At which pressure does the lattice parameter a of CdO (rock salt) reach 4.628 Å, within 0.007 Å? This question is answered by calculations with SCAN in GPAW 26.7.0. Runs are available at 0, 4, 8 and 16 GPa and at no other settings.

We begin at 0 GPa and obtain 4.700 Å.

It is known that pressure usually shortens the lattice parameters. With the present value too high, the search therefore continues with 8 GPa, and the result is 4.626 Å.

This agrees with the target of 4.628 Å within the tolerance, which concludes the search after two runs.

An interpolation between the runs places the exact value of 4.628 Å at about 7.78 GPa.